We looked for the shear strain between [001] and [010] at which HfPtSe2S2 (P2/m) has a band gap of 0.44 eV, to within 0.01 eV, using PBE+D3(BJ) in the unnamed code. Only the settings 0, +1.12, +2.25 and +3.38 % were available for the runs.

At 0 %, the first calculation gave 0.46 eV.
After the first run at the end of the range gave too high a value, the only settings left were on one side of it. We ran +1.12 % next. The result was 0.44 eV.
The value was within the tolerance, so we stopped after two runs.